Searching crystals that contain barium for a target shear modulus

Our task is to find, among 12 crystals that contain barium, a crystal with a shear modulus of 20.1 GPa, within 3.0 GPa. Each candidate gets its own PBEsol calculation in VASP. Earlier calculations already give the formation energy of each candidate, so we list them here.

\begin{tabular}{lr}
\hline
candidate & formation energy (eV/atom) \\
\hline
Ba2YNbO6 (Fm-3m) & -3.21 \\
Ba2TaVO6 (P4/mmm) & -2.94 \\
BaSrSn (half-Heusler) & -0.59 \\
BaCd3O4 (Pm-3m) & -1.31 \\
BaPbH6 (R-3m) & 0.14 \\
Ba3ZrSn2O9 (P-3m1) & -2.69 \\
BaLiBi (P6\_3/mmc) & -0.88 \\
BaLi2S2 (P-3m1) & -1.63 \\
BaHgS2 (R-3m) & -1.10 \\
BaNaAs (P-6m2) & -0.72 \\
Ba3SrBr2N2 (Pm) & -1.37 \\
BaPb3Se4 (Pm-3m) & -0.89 \\
\hline
\end{tabular}

For crystals that contain barium, earlier results tell us something useful: when the formation energy is higher, the shear modulus is mostly lower. So we let the formation energy steer the search.

First up is BaNaAs. It comes out at 12.1 GPa. Since we're below the target, we try BaPb3Se4, with its lower formation energy of −0.89 eV/atom. It gives 24.8 GPa. Since we're above the target, we try BaLiBi, with its higher formation energy of −0.88 eV/atom. It gives 23.0 GPa. So this is the crystal we are looking for, and we stop after three runs.